We look for a band gap of 0.9 eV, within 0.2 eV, among 13 crystals that contain gallium. The candidates are calculated one after the other with mBJ, run in VASP. These results rest on structures relaxed with PBE, which is another method than the one used here.

We start from what is known. The following table lists the mean atomic mass of each candidate.

| candidate | structure | mean atomic mass (u) |
|---|---|---|
| AlGaO3 | R-3 | 29 |
| GaAsO4 | P3_121 | 35 |
| AlGaInN3 | Cm | 42 |
| Sc2GaIn2N5 | R3m | 46 |
| Ga4InAs5 | Imm2 | 77 |
| AlGa2InAs4 | Cm | 73 |
| Al2GaInAsP3 | Ima2 | 51 |
| Sc3GaN4 | Pm | 33 |
| GaIn2BiO6 | R3 | 60 |
| Al3GaAs3P | R3m | 51 |
| MgGa2O4 | spinel | 33 |
| ScAlGa2S6 | R3 | 40 |
| ScGa2InO6 | R3 | 40 |

Among crystals that contain gallium, a higher mean atomic mass has mostly gone with a smaller band gap in earlier results. This helps us decide which candidate to try.

First in line is Al3GaAs3P. The calculated band gap is 2.0 eV.

We are above the target, so the next crystal should have a higher mean atomic mass. GaIn2BiO6 fits, with 60 u, and gives 3.3 eV.

The rule of thumb fails for GaIn2BiO6. Its result lies further from the target, so the mean atomic mass does not tell the whole story. We go on. We are above the target, so the next crystal should have a higher mean atomic mass. Ga4InAs5 fits, with 77 u, and gives 0.9 eV.

That value is near enough to the target, and we stop here with this crystal.